The question here is at which strain along [100] under uniaxial stress the density of SrMn2BiO6 (I4mm) reaches 7.24 g/cm³, within 0.01 g/cm³. I answered it with r2SCAN calculations in the unnamed code. The calculations can only be done at -3.6, -2.4, -1.2 and 0 %.

The first calculation is at 0 %. The result is 7.19 g/cm³. So far the result is too low. Since stretching a crystal usually lowers its density, the next setting should be -1.2 %. The run with -1.2 % gives 7.24 g/cm³. The result matches 7.24 g/cm³ within the tolerance. So the search stops after two runs.